Aim: a crystal among 9 crystals with the zinc-blende structure that contain arsenic with a volume per atom of 29.96 Å³, within 0.40 Å³. Method: PET-OMat-S in UPET, one candidate at a time. I use the known mean atomic mass of each candidate, given in this table:

```
candidate  mean atomic mass (u)
TaAs                     127.94
InAs                      94.87
NiAs                      66.81
GaAs                      72.32
ZrAs                      83.07
AlAs                      50.95
BAs                       42.87
TiAs                      61.39
FeAs                      65.38
```

In earlier results for crystals with the zinc-blende structure that contain arsenic, the ones with a higher mean atomic mass have mostly shown a larger volume per atom. This guides which candidate I try next.

The first candidate is ZrAs, which gives 27.86 Å³. The last value is too low. I continue with InAs, whose mean atomic mass of 94.87 u is higher, and get 29.68 Å³. This crystal is the one I was looking for, so the search ends here.